The question here is which biaxial strain in the (010) plane sets the minimum direct gap of W3MoSe8 (Imm2) to 0.926 eV, within 0.010 eV, and we answer it with PBE+D3(BJ) calculations in VASP. Calculations are possible at -4.5, -3, -1.5 and 0 % and at no intermediate or further settings.

At 0 %, the first run yields 1.179 eV.

A first result above the target at the outermost setting leaves only one direction open. The search therefore turns to −1.5 % and finds 1.095 eV.

A linear estimate from the last two runs places the target near −4.5 %. We run at −4.5 %, the closest setting available, and obtain 0.921 eV.

This lies within the tolerance of the target, so the search ends.